# A worked example: setting the mean nearest-neighbour distance of HfSi2SnO8 (I-4m2) through the biaxial strain in the (001) plane

Our question concerns HfSi2SnO8 (I-4m2): for which biaxial strain in the (001) plane is its mean nearest-neighbour distance equal to 1.713 Å, within a tolerance of 0.001 Å? We answer it by calculation, using MACE 0.3.16 with MACE-MPA-0. The available settings are limited to -1.5, -1, -0.5 and 0 %, and the answer must be sought among these.

At 0 %, the calculated value is 1.723 Å. The value so far is too high. We know that stretching a crystal usually moves its atoms apart, so the next setting to try is -0.5 %. It gives 1.719 Å.

We moved the right way, but not far enough. The next run is therefore at -1 %, further on, and gives 1.716 Å. A straight line through the last two results reaches the target at about -1.50 %. The nearest available setting is -1.5 %, which gives 1.713 Å. Since this value is close enough to the target of 1.713 Å, the search is complete. It took four runs.